For Sb (Pm-3m), the aim is a density of 7.297 g/cm³, within 0.010 g/cm³. The question is what pressure gets there, and PBEsol calculations in GPAW 26.7.0 answer it. Here the choice is restricted: a run can be set up at 0, 0.5, 1, 1.5 and 2 GPa, but nowhere else.

To begin with, a calculation at 1.5 GPa yields 7.267 g/cm³. It is well established that pressure raises the density. Given that the current value is too low, 2 GPa is the natural next choice, and it yields 7.320 g/cm³. The two neighbouring settings 1.5 GPa and 2 GPa straddle the target of 7.297 g/cm³, but neither result is close enough to count. The smaller miss belongs to 2 GPa, with 7.320 g/cm³. Joining the two results with a straight line puts the target at about 1.78 GPa.